**Which of the crystals of space group R3m has the Fermi velocity I want?**

My aim was a crystal with a Fermi velocity of 4.9 ×10⁵ m/s, within 0.2 ×10⁵ m/s, chosen from 14 crystals of space group R3m. I calculated each candidate's Fermi velocity in turn with AM05 in SIESTA 5.4.2. I started from earlier calculations, which provide the volume per atom of every candidate, as listed below.

| candidate | volume per atom (Å³) |
|---|---|
| InTe3 | 30.286 |
| MnZnSeS | 17.358 |
| SnPbBiAs | 34.422 |
| SbTe3 | 30.761 |
| CuBiSe2 | 27.143 |
| CuBiS2 | 23.212 |
| AuSbAsCl | 23.823 |
| AuSbAsI | 27.259 |
| NaTiBrN | 16.048 |
| CoPdSO | 12.584 |
| SnPbBiP | 33.712 |
| WMoN | 11.848 |
| AgTe3 | 27.476 |
| GaAuTeSe | 28.249 |

Earlier results offer a useful hint for crystals of space group R3m. Those with a larger volume per atom mostly also have a higher Fermi velocity, so I chose with that in mind. The first candidate is SnPbBiP, and its Fermi velocity comes out as 7.2 ×10⁵ m/s. That is too high, so next comes a crystal with a smaller volume per atom: AuSbAsCl, with 23.823 Å³. It gives 5.0 ×10⁵ m/s. That value is what I was looking for, so the search ends with this crystal.